**Finding the biaxial strain in the (0001) plane at which Bi2TeI (R-3m) reaches a chosen density**

This part asks at which biaxial strain in the (0001) plane the density of Bi2TeI (R-3m) comes to 7.898 g/cm³, with a tolerance of 0.010 g/cm³. To answer this, calculations were run with PBE+D3(BJ) in Quantum ESPRESSO. Only a fixed set of settings is available for the runs, namely -3.6, -2.4, -1.2 and 0 %.

At -2.4 %, the first calculation gives 7.817 g/cm³.

The current result is too low. From physics it is known that stretching a crystal usually lowers its density. Following this, the next run used -3.6 % and gave 7.896 g/cm³. Since this lies within the tolerance, no further runs are needed.